Calculations with PBE+D2 in Quantum ESPRESSO 7.5 are used to identify which of 15 crystals of three elements has a minimum direct gap of 2.54 eV, within 0.10 eV. The candidates are treated one at a time. Prior to these calculations, all structures were relaxed with PBE. Prior to the search, the mean atomic mass of each candidate is known. These values are given below.

```
candidate  structure  mean atomic mass (u)
B3SbP2          P3m1                  36.0
ZrSiO4         F-43m                  30.6
Sc3InN4        Pm-3m                  38.2
CdSiAs2        I-42d                  72.6
ScInN2          R-3m                  46.9
NbCuO3          R-3c                  40.9
MgSiAs2        I-42d                  50.6
ZrTiO4         I-4m2                  33.8
NaNbO3           R3m                  32.8
AlInO3      P6_3/mmc                  38.0
GaInO3           R-3                  46.5
KNbO3           Amm2                  36.0
YGa2N3         P-3m1                  45.1
B6Sb5N          P31m                  57.3
ZrTiO4         P-4m2                  33.8
```

For crystals of three elements, earlier results indicate that the minimum direct gap is mostly smaller where the mean atomic mass is higher. The choice of the next candidate follows this.

The search begins with KNbO3, which gives 3.07 eV. The result lies above the target. Moving to a higher mean atomic mass, the next candidate is NbCuO3, at 40.9 u, and it gives 0.37 eV. The result lies below the target. Moving to a lower mean atomic mass, the next candidate is AlInO3, at 38.0 u, and it gives 2.47 eV. This identifies the crystal sought, after three runs.